**The thickness of a film with (11-20) faces required for a chosen electron affinity in Mg4Te3Se (P3m1)**

At which thickness of a film with (11-20) faces does the electron affinity of Mg4Te3Se (P3m1) come to 3.08 eV, to within 0.01 eV? We answer this question with PBE calculations in VASP. Calculations are available only at the following settings: 4.5, 6.8, 9 and 11.3 Å.

The calculation at 11.3 Å, our starting point, gives 3.36 eV. The first run was made at the extreme setting, and the value obtained is too high. Only settings on one side remain, so 6.8 Å is taken next. It gives 3.21 eV.

Since the last step moved toward the target without reaching it, we continue to 4.5 Å, where the result is 3.08 eV. This value is close enough to 3.08 eV, and the search is complete after three runs.